Selection of crystals of space group Pmm2 that contain phosphorus by minimum direct gap

Which of 12 crystals of space group Pmm2 that contain phosphorus has a minimum direct gap of 1.30 eV, within a tolerance of 0.04 eV? To answer this, the minimum direct gap is computed for each candidate in turn with LDA in CP2K.

The formation energies of the candidates are known from previous calculations and are given below.

```
candidate,formation energy (eV/atom)
B4PN3,-0.7209
Al6AsP5,-0.6111
B4SbAsP2,-0.0736
Ga4As3P,-0.3474
AlInAsP,-0.3746
Al4Sb3P,-0.2699
Al4As3P,-0.5293
GaInAsP,-0.2681
AlInSbP,-0.2247
Ga6AsP5,-0.4061
Al2GaBP4,-0.3672
AlGaIn2As2P2,-0.3212
```

In crystals of space group Pmm2 that contain phosphorus, a higher formation energy has usually been associated with a smaller minimum direct gap. This observation, limited to crystals of space group Pmm2 that contain phosphorus, guides the order in which candidates are examined.

The search begins with AlGaIn2As2P2, for which the calculation gives 0.64 eV.

This result is too low, so a crystal with a lower formation energy is taken next: Al6AsP5, whose formation energy is -0.6111 eV/atom. It gives 1.31 eV.

With this value the search is complete, as this crystal meets the requirement.